How the share of P replaced by As can bring Al3GaB2P6 (Cm) to a wanted longitudinal speed of sound

To find out at which share of P replaced by As the longitudinal speed of sound of Al3GaB2P6 (Cm) equals 5.859 km/s to within 0.080 km/s, a series of PET-OMat-S calculations was run in UPET. Only the settings 16.7, 66.7, 83.3 and 100 % were available for the runs.

The search begins at 16.7 %, where the result is 7.443 km/s. Run one used an end setting and came out too high. That leaves settings on one side only. Next is 66.7 %, which gives 6.287 km/s. The last two runs give a straight line that meets the target at roughly 85 %, and the run at the closest available setting, 83.3 %, gives 6.029 km/s. A straight line through the last two runs reaches the target at about 94 %, so the next run was made at the nearest available setting, 100 %, which gives 5.812 km/s. That is within the tolerance, so this run concluded the search.

The following table brings together each of these runs, listed in the order they were done.

| share replaced (%) | longitudinal speed of sound (km/s) |
|---|---|
| 16.7 | 7.443 |
| 66.7 | 6.287 |
| 83.3 | 6.029 |
| 100 | 5.812 |